Solution: the biaxial strain in the (001) plane needed for a given mean nearest-neighbour distance of Ba2YNbO6 (Fm-3m)

We look for the biaxial strain in the (001) plane that brings the mean nearest-neighbour distance of Ba2YNbO6 (Fm-3m) to 2.2221 Å, allowing a deviation of 0.0005 Å. Each run uses r2SCAN in VASP. Only the settings 0, +0.8, +1.6 and +2.4 % are available for the runs, so the answer has to be one of these.

At +1.6 %, the first calculation gives 2.2250 Å. It is known that stretching a crystal usually moves its atoms apart. Since the value so far is too high, this points the search toward +0.8 %, and that setting gives 2.2218 Å. No more runs are needed, since this result is within the tolerance of the target. If we interpolate between the runs, exactly 2.2221 Å corresponds to about +0.875 %.